Calculations with rigid-ion Morse, run in LAMMPS, are used to find the biaxial strain in the (0001) plane at which Cr2O3 (R-3c) has a mean nearest-neighbour distance of 1.952 Å to within 0.001 Å. Runs can be performed only at -0.5, 0, +0.5 and +1 %.

Starting at 0 % gives 1.944 Å.

The value so far is too low. Since stretching a crystal usually moves its atoms apart, the next setting is +0.5 %, which gives 1.948 Å.

A linear estimate from the last two runs puts the target near +1.00 %. The closest setting available, +1 %, gives 1.952 Å.

The result is close enough to the target, and no further runs are needed.